The question was which of 14 crystals that contain barium reaches a volume per atom of 18.003 Å³ within 0.700 Å³, and we answered it by calculating one candidate at a time with MACE-MPA-0 in MACE. We already had the mean atomic mass of each candidate, listed here.

```
candidate            mean atomic mass (u)
Ba2TiRuO6 (Amm2)                       52
BaSrZrSnO6 (Pmm2)                      53
Ba2LaAg3O7 (Pmmm)                      65
Ba2SrTi3O9 (Cmmm)                      43
Ba2MoPbO6 (P4/mmm)                     67
BaMnPbBi (Imm2)                       152
KBaNbPbO6 (F-43m)                      57
BaCaTi2O6 (Imm2)                       37
BaCa3O (Pm-3m)                         55
BaSr5O6 (P-62m)                        56
BaTiO3 (R3m)                           47
Ba2NaBrO6 (Fm-3m)                      47
Ba3CaRu2Se9 (P-3m1)                    91
BaCdO2 (P4/mmm)                        70
```

In earlier results for crystals that contain barium, the volume per atom was mostly larger where the mean atomic mass was higher. The search uses this as a guide.

We started with BaSrZrSnO6, which gives 14.671 Å³.

This is too low, so we turned to a crystal with a higher mean atomic mass: Ba2MoPbO6, whose mean atomic mass is 67 u, gives 15.986 Å³.

A straight line through the last two results puts the target at a mean atomic mass of about 88 u. Of the remaining candidates, Ba3CaRu2Se9 (91 u) comes nearest, and it gives 27.623 Å³.

The last two results, taken on a straight line, call for a mean atomic mass near 71 u, and the best match remaining, BaCdO2 with 70 u, gives 18.000 Å³.

With this the target of 18.003 Å³ is met within the tolerance, and this crystal is the answer.